The aim is to find the volume per atom that brings the band gap of KF (CsCl type) to 7.1 eV, within 0.1 eV. Each run is an LDA calculation in the unnamed plane-wave code. For reference, the available settings are 14.876, 15.718, 16.062 and 17.306 Å³, and no others.

Starting at 17.306 Å³, the calculation gives 5.9 eV. Since the first run already used the outermost setting and fell short, only one side of the range is left to try. With 15.718 Å³, the value comes out at 6.6 eV. The last two points define a straight line that meets the target at about 14.58 Å³. At 14.876 Å³, the closest available setting, the value is 7.1 eV. The value is now close enough to 7.1 eV, and the search ends after three runs.

The following table gathers these runs in the sequence in which they were performed.

```json
[
  {"volume per atom (Å³)": 17.306, "band gap (eV)": 5.9},
  {"volume per atom (Å³)": 15.718, "band gap (eV)": 6.6},
  {"volume per atom (Å³)": 14.876, "band gap (eV)": 7.1}
]
```